**Finding the pressure that gives Co2PF (R-3m) the wanted lattice parameter c**

The question was which pressure brings the lattice parameter c of Co2PF (R-3m) to 19.20 Å, give or take 0.01 Å. I answered it with LDA runs in CP2K 2026.2. The calculations can only be done at 0, 2, 4 and 6 GPa, so those are the values to pick from.

At 4 GPa, the result was 19.16 Å. So far the value is too low. Since pressure usually shortens the lattice parameters, the next setting should be 0 GPa. It gives 19.23 Å. A linear estimate from the last two runs puts the target near 1.7 GPa. I used 2 GPa, the closest setting available. The result was 19.20 Å. This lies within the tolerance of the target. The search took three runs.

All runs are in the table below, first to last.

```
pressure (GPa)	c (Å)
4	19.16
0	19.23
2	19.20
```